## Biaxial strain in the (110) plane required for a given volume per atom of Sr3ZrHf2O9 (P4/mmm)

At which biaxial strain in the (110) plane does Sr3ZrHf2O9 (P4/mmm) attain a volume per atom of 13.524 Å³, within 0.020 Å³? The question was addressed by a series of PBEsol calculations in Quantum ESPRESSO. Runs can be carried out at -2.25, -1.5, -0.75 and 0 % and at no other settings.

The search was started at −1.5 %, where a value of 13.656 Å³ was obtained.

It is known that stretching a crystal usually gives it more volume. Because the current value is too high, −2.25 % was chosen next, and it yielded 13.522 Å³.

The required value of 13.524 Å³ is reproduced within the tolerance. No further settings were tried.

Interpolation between the runs indicates that exactly 13.524 Å³ would be reached at about −2.239 %.